For Si2GeC (P3m1) we set out to find the pressure at which its density reaches 4.36 g/cm³, within 0.03 g/cm³, by calculation with PBEsol in VASP. The set of settings we were able to run comprises 0, 4, 8 and 16 GPa and nothing else.

The first run, at 0 GPa, gave 3.96 g/cm³. The value obtained so far was too low, and since pressure raises the density, the search moved to 4 GPa, which gave 4.24 g/cm³. Since the previous step moved the right way without reaching the target, the next run was placed further on, at 16 GPa, giving 4.60 g/cm³. From a linear estimate based on the last two runs we expected the target at about 8.0 GPa, so we ran at 8 GPa, the closest setting available, and obtained 4.37 g/cm³. Since this is within the tolerance, the search was complete.

The table below lists all runs described so far, in the order in which they were made.

| pressure (GPa) | density (g/cm³) |
|---|---|
| 0 | 3.96 |
| 4 | 4.24 |
| 16 | 4.60 |
| 8 | 4.37 |